Setting biaxial strain in the (001) plane for a target mean nearest-neighbour distance in Na3SbSe4 (I-43m)

The question is at which biaxial strain in the (001) plane the mean nearest-neighbour distance of Na3SbSe4 (I-43m) reaches 2.751 Å, within 0.001 Å. Calculations with PBE in the unnamed code answer it. Runs are available only at the following settings: -2.4, -1.2, 0, +1.2 and +2.4 %.

The first run, at 0 %, gives 2.739 Å.

It is known that stretching a crystal usually moves its atoms apart. The value reached so far is too low. The next run therefore uses +2.4 %. Its result is 2.752 Å.

This value counts as a match for the target of 2.751 Å. The search ends here.